At which biaxial strain in the (0001) plane does the mean nearest-neighbour distance of PdTe2 (CdI2 type) reach 2.6978 Å, within 0.0020 Å? This is answered with PBEsol calculations in GPAW. Runs are available only at -1, 0, +1 and +2 %.

First run, at 0 %: 2.6934 Å. The last result was too low. Given that stretching a crystal usually moves its atoms apart, +2 % is chosen next. It yields 2.7114 Å. The results at 0 % and +2 % enclose the target, so +1 %, which lies between them, is tried next. Result: 2.7020 Å. The search stops with no accepted setting. The results for 0 % and +1 %, which are neighbouring settings, enclose the target of 2.6978 Å, but both miss the tolerance. +1 % gives the nearest value, 2.7020 Å. A linear estimate places the target near +0.5 %.

Complete run log, in sequence:

```
strain (%)  mean nearest-neighbour distance (Å)
0                                        2.6934
2                                        2.7114
1                                        2.7020
```